# Determination of the biaxial strain in the (001) plane at which Hf2CN (C2) attains a target density

To locate the biaxial strain in the (001) plane giving a density of 13.162 g/cm³ (within 0.020 g/cm³) for Hf2CN (C2), a series of PBE calculations was run in CP2K. The grid of settings comprised 0, +0.75, +1.5 and +2.25 % only.

At 0 %, the initial calculation yielded 13.310 g/cm³. The result was too high. It is known that stretching a crystal usually lowers its density. The search therefore moved to +0.75 %, and this run gave 13.167 g/cm³. The result met the target of 13.162 g/cm³ within the tolerance, so no further runs were made.